# BaSnO3 (cubic perovskite): minimum direct gap controlled by strain along [001] under uniaxial stress

To locate the strain along [001] under uniaxial stress that brings the minimum direct gap of BaSnO3 (cubic perovskite) to 0.892 eV (tolerance 0.004 eV), we carried out a series of PBE+SOC calculations with VASP. Calculations are available only at the following settings: -1.5, -1, -0.5 and 0 %.

We began at 0 %, which yields 0.805 eV. The first run used the extreme setting and returned a value that was too low. This left settings on a single side of it, of which -0.5 % was tried next. The result was 0.834 eV.

A linear estimate from the last two results places the target near -1.50 %. At the closest available setting, -1.5 %, we obtain 0.892 eV. This lies within the tolerance of the target value, and the search therefore stops here.